Problem: find one of 13 crystals that contain antimony with a maximum zone-centre phonon frequency without LO shift of 286.1 cm⁻¹, allowing 6.0 cm⁻¹. Calculations use PBE in VASP 6.6.1, one candidate at a time. The bulk modulus of each candidate is known from earlier calculations and is listed below.

```
candidate    structure  bulk modulus (GPa)
Al4Sb3As         P-4m2                53.1
NaSbSeS            R3m                39.4
Fe2SbAsS2           Pc               127.9
Al2InSb3          P3m1                45.0
Al3BiSb2         I-4m2                45.8
Al2GaSb2As          Pm                52.3
Al4GaSbAs4         R3m                61.0
AlGa2Sb2As        Imm2                50.5
AlGa3In2Sb6       P3m1                42.0
InBSbAs            R3m                61.6
AlGaIn2Sb4       P-42m                41.5
In5Sb2As2P         R3m                44.1
AlInSbAs           R3m                48.4
```

For crystals that contain antimony, earlier results indicate that the maximum zone-centre phonon frequency without LO shift is mostly higher where the bulk modulus is higher. The choice of candidates follows this trend.

The first candidate is Al4Sb3As. Its maximum zone-centre phonon frequency without LO shift comes out as 337.9 cm⁻¹. The result exceeds the target. We therefore choose NaSbSeS, whose bulk modulus is lower (39.4 GPa), and obtain 225.1 cm⁻¹. Drawing a straight line through the last two points gives a target bulk modulus of about 46.8 GPa. The candidate closest to this is Al3BiSb2, with 45.8 GPa. It yields 316.0 cm⁻¹. A linear estimate based on the last two runs points to a bulk modulus of about 43.7 GPa. In5Sb2As2P, at 44.1 GPa, is the nearest remaining choice and gives 285.8 cm⁻¹. The result meets the target of 286.1 cm⁻¹, so this is the crystal that was looked for.